Which of 10 crystals that contain strontium has an elastic constant C11 of 53.1 GPa, within 10.0 GPa? The elastic constant C11 is calculated with PBEsol in SIESTA 5.4.2, one candidate at a time. Previously calculated mean nearest-neighbour distance per candidate:

```json
[
  {"candidate": "SrSn2PbO6 (P4/mmm)", "mean nearest-neighbour distance (Å)": 2.21},
  {"candidate": "SrCaNCl (R3m)", "mean nearest-neighbour distance (Å)": 2.61},
  {"candidate": "BaSrBiCl (P4/mmm)", "mean nearest-neighbour distance (Å)": 3.31},
  {"candidate": "SrAg2Se2 (P-3m1)", "mean nearest-neighbour distance (Å)": 2.81},
  {"candidate": "SrCuO2 (P4/mmm)", "mean nearest-neighbour distance (Å)": 2.12},
  {"candidate": "SrSi2 (R-3m)", "mean nearest-neighbour distance (Å)": 2.70},
  {"candidate": "SrMgSi (P4/nmm)", "mean nearest-neighbour distance (Å)": 2.96},
  {"candidate": "Sr5AlIn4 (P4/mmm)", "mean nearest-neighbour distance (Å)": 3.45},
  {"candidate": "SrGe2PbO6 (Fm-3m)", "mean nearest-neighbour distance (Å)": 2.09},
  {"candidate": "Sr4SeS3 (Pm-3m)", "mean nearest-neighbour distance (Å)": 3.02}
]
```

In earlier results for crystals that contain strontium, a lower elastic constant C11 was mostly found together with a larger mean nearest-neighbour distance. This steers the choice.

First candidate: SrCuO2, elastic constant C11 271.5 GPa. The value is too high, so the next pick has a larger mean nearest-neighbour distance. BaSrBiCl, with 3.31 Å, gives 53.3 GPa. Match found: this is the crystal that was looked for. Search closed.